We want the biaxial strain in the (001) plane at which ZrHfO4 (P-4m2) has a minimum direct gap of 4.37 eV, give or take 0.01 eV. The runs below use PBE in FLEUR. The choice is limited to -1.5, -1, -0.5 and 0 %, so any answer has to be one of those.

At 0 % the result is 4.34 eV.

The first run already used the setting at the end of the range, and the value came out too low. That leaves only the settings on one side to try, so the next run was -0.5 %. It gave 4.37 eV.

That meets the target within the tolerance, and the search ends here.